Which of 11 point defects in crystals that contain selenium has a substitution energy of 1.6 eV, within 0.1 eV? The substitution energy is calculated with PBE+D3(BJ) in CP2K, one candidate at a time. Earlier calculations already provide the change in volume per atom for each candidate. These values are:

```
candidate   crystal structure                      defect  change in volume (%)
Cd4TeSe2S                P3m1  In-doped, cell of 32 atoms                   1.2
MgHgSe2                 P-4m2  Sb-doped, cell of 32 atoms                   1.3
Zn6SeS5                  P3m1  Ga-doped, cell of 36 atoms                   1.2
Bi4SeS                  P-3m1  Te-doped, cell of 36 atoms                   1.6
RbSr3AsSe2             P4/mmm  Sn-doped, cell of 28 atoms                   1.9
Cd3Se2S                 P-3m1  In-doped, cell of 24 atoms                   0.5
Se                     P3_121   S-doped, cell of 27 atoms                  −0.2
Zn2HgTe2Se              I-4m2  Li-doped, cell of 30 atoms                  −2.0
Sn3SeS5                  P3m1  Cl-doped, cell of 36 atoms                   0.8
Cd2TeSe                  P3m1   S-doped, cell of 36 atoms                  −0.7
Sb4Te5Se                 R-3m  Pb-doped, cell of 30 atoms                   0.3
```

For point defects in crystals that contain selenium, earlier results indicate that the substitution energy is mostly higher where the change in volume per atom is larger. The choice of candidates follows this trend.

The search begins with In-doped Cd3Se2S, which gives −0.3 eV.

To bring the value up, Sn-doped RbSr3AsSe2 is chosen for its larger change in volume per atom of 1.9 %. It yields 1.6 eV.

This crystal meets the target of 1.6 eV, and the search stops here.